At what thickness of a film with (001) faces does the band gap of AgCl (rock salt) come to 0.98 eV, within 0.02 eV? Calculations with PBEsol in VASP 6.6.1 answer this. The crystal structures had been relaxed beforehand with PBE. The available settings are limited to 5.6, 8.4, 11.2 and 14 Å.

Our first try is at 5.6 Å, which gives 1.29 eV.

The value from the first run, made at one end of the range of settings, is too high. The remaining candidates all lie on one side of it. Taking 11.2 Å next, we get 0.98 eV.

That is within the tolerance, so the search ends here.